I searched for the shear strain ε_xy at which the band gap of MgO (rock salt) comes to 5.64 eV, with a tolerance of 0.01 eV, running r2SCAN in the unnamed plane-wave code. For this I'm restricted to runs at 0, +0.29, +0.57, +0.86, +1.14, +1.43, +1.71 and +2 %.

At 0 % the first calculation gives 5.68 eV. With the first run placed at one end of the range of settings and its result too high, all remaining candidates lie on a single side. Among them, +0.29 % comes next, and it gives 5.66 eV.

Linearly, the last two runs point to about +0.58 %. I used +0.57 %, the nearest available setting, which comes out at 5.64 eV. That meets the target within the tolerance, after three runs.